For Zn4Te2SeS (Amm2), which pressure gives a lattice parameter c of 11.54 Å within 0.02 Å? Calculations with PBEsol in VASP 6.6.1 decide. Given: calculations can be carried out at 0, 2, 4 and 6 GPa and at no intermediate or further setting.

Run 1 (4 GPa): 11.29 Å. The value so far is too low. Since pressure usually shortens the lattice parameters, the next setting is 2 GPa, on the side this indicates. It gives 11.40 Å. By a straight line through the last two points, the target lies at about −0.5 GPa. Next run at 0 GPa, the nearest possible setting, gives 11.53 Å. This is close enough to the target, and the search ends here after three runs.